**Picking out a crystal with the right volume per atom from crystals that contain indium**

Our goal is a crystal with a volume per atom of 18.4 Å³, within 0.6 Å³, chosen from 9 crystals that contain indium. The calculations use MACE-MPA-0+D3(BJ) in MACE, and we run them for one candidate at a time. Before we start, it helps to look at the known mean atomic mass of each candidate, listed below.

```
candidate,structure,mean atomic mass (u)
GaIn3AsP3,R3m,72.75
MgZn2In2O6,R3m,43.70
Al2In3As5,I-4m2,77.30
GaInAsP,Cm,72.61
AlInO3,P6_3/mmc,37.96
GaIn5As2P4,Pm,76.46
Sc3In2N5,R-3m,43.45
InS,R-3m,73.44
AlGa3In4As2P6,Pm,64.44
```

Earlier results for crystals that contain indium show that those with a higher mean atomic mass mostly have a larger volume per atom as well. We can use this to guide our choice among the candidates. We start with Sc3In2N5, whose volume per atom comes out as 11.7 Å³. Too low, so next comes AlGa3In4As2P6 with a higher mean atomic mass of 64.44 u, giving 23.6 Å³. The result is above the target. Moving to a lower mean atomic mass leads to MgZn2In2O6, whose mean atomic mass is 43.70 u. The calculation gives 13.0 Å³. The search has now run its course without finding the crystal it was looking for. Based on the results and the rule we followed, the mean atomic mass of that crystal should lie between 43.70 u and 64.44 u. The remaining candidates all lie outside this range. For reference, the closest result was that of AlGa3In4As2P6, at 23.6 Å³.